Calculations with LDA in the unnamed code, one candidate at a time, look for an electronic permittivity of 5.907 within 0.200 among 9 crystals that contain silicon.

From previous calculations, the candidates have the following band gaps:

| candidate | structure | band gap (eV) |
|---|---|---|
| CaSiF6 | Fm-3m | 7.44 |
| HfSi5N8 | I-4 | 3.39 |
| Si3Ge3N8 | Imm2 | 2.14 |
| SiO2 | rutile | 5.81 |
| Si5GeN8 | I-4 | 3.66 |
| SiO2 | P3_121 | 5.83 |
| SiSn3C4 | P-43m | 1.71 |
| SnSiO4 | Cmmm | 2.41 |
| Si3SnC4 | P-43m | 1.75 |

In earlier results for crystals that contain silicon, band gaps and electronic permittivities mostly move in opposite directions: a larger band gap usually means a lower electronic permittivity. This guides the choice.

The first candidate, SiO2 (P3_121), gives 2.536. Below the target, so a smaller band gap is tried next. SnSiO4, at 2.41 eV, gives 4.034. Since the result falls short, the next pick has a smaller band gap: SiSn3C4 at 1.71 eV, yielding 8.998. A straight line through the last two results puts the target at a band gap of about 2.15 eV. Nearest among those left is Si3Ge3N8 (2.14 eV), giving 5.915. This crystal is the one looked for, and the search ends here.